For Zr3HfN4 (Imm2), the density of states near the Fermi level is to be brought to 0.40 states/eV per atom, within 0.01 states/eV per atom, by choice of share of N replaced by Cl. Each run is a calculation with PBEsol in the unnamed plane-wave code. Admissible settings: 0, 6.25, 12.5 and 25 %. No intermediate values can be computed.

At 12.5 %, the first run yields 0.33 states/eV per atom. Too low, direction unknown. Second run at 0 %: 0.26 states/eV per atom. Fitting a straight line to the last two runs gives roughly 25.0 %. The closest setting is 25 %, where the value is 0.39 states/eV per atom. The tolerance is met, so no further run is needed.